## Matching the shear modulus to a target across crystals of space group P4/mmm

Which of 15 crystals of space group P4/mmm has a shear modulus of 117.02 GPa, within 4.00 GPa? The shear modulus is calculated with SevenNet-l3i5 in SevenNet, one candidate at a time. Previous calculations provide the volume per atom for each candidate, shown in the table.

| candidate | volume per atom (Å³) |
|---|---|
| TiGe2SnO6 | 12.4 |
| YCd4BiO4 | 19.4 |
| Sr2AsF | 26.5 |
| ZrHfC2 | 12.9 |
| Zr3HfN4 | 12.1 |
| LaYAl2O6 | 10.7 |
| Ba2GePbO6 | 14.7 |
| Sr2FeBiO6 | 14.1 |
| BaAl4Si3 | 21.6 |
| TiMnPb2O6 | 12.3 |
| NbAlPb2O6 | 12.7 |
| InAgO | 17.4 |
| MgScHC | 11.5 |
| Ga2Ru | 17.1 |
| Sr2HfPbO6 | 14.9 |

Earlier results for crystals of space group P4/mmm show that those with a larger volume per atom mostly have a lower shear modulus. This guides the choice of candidates. First run: MgScHC, giving 87.43 GPa. Below the target. Next is LaYAl2O6, whose volume per atom is smaller at 10.7 Å³, with a result of 115.03 GPa. It meets the target 117.02 GPa, and the search ends with this crystal.